The band gap of 11 crystals that contain lead is to be calculated with revPBE+D3(BJ) in CP2K 2026.2, one candidate at a time, until one meets 1.635 eV within 0.060 eV. The candidates and their volumes per atom, known from earlier calculations, are listed below.

| candidate | volume per atom (Å³) |
|---|---|
| InPbS2 (P4/mmm) | 23.96 |
| CsPbI2Br (P4/mmm) | 47.91 |
| Hg2SnPbO5 (P3m1) | 15.88 |
| InPbO2 (P4/mmm) | 16.51 |
| InPbSe2 (P4/mmm) | 26.61 |
| MgPbS2 (P4/mmm) | 22.15 |
| Cd2PbSe2S (I-4m2) | 30.85 |
| RbPbBr3 (cubic perovskite) | 41.67 |
| CaPbO2 (Pmma) | 16.14 |
| CsPbBr3 (cubic perovskite) | 42.40 |
| KPbBr3 (cubic perovskite) | 41.17 |

Earlier results for crystals that contain lead show that those with a larger volume per atom mostly have a larger band gap, and this guided the choice of candidates.

The first calculation, for Cd2PbSe2S, yields 1.118 eV. The value falls short of the target, so the next candidate has a larger volume per atom. This is KPbBr3, with 41.17 Å³, and it gives 1.507 eV. From the last two results, a linear estimate suggests a volume per atom of about 44.57 Å³. Among the remaining crystals, CsPbBr3 (42.40 Å³) lies nearest and gives 1.597 eV. The search thus ends with this crystal as the one that was sought.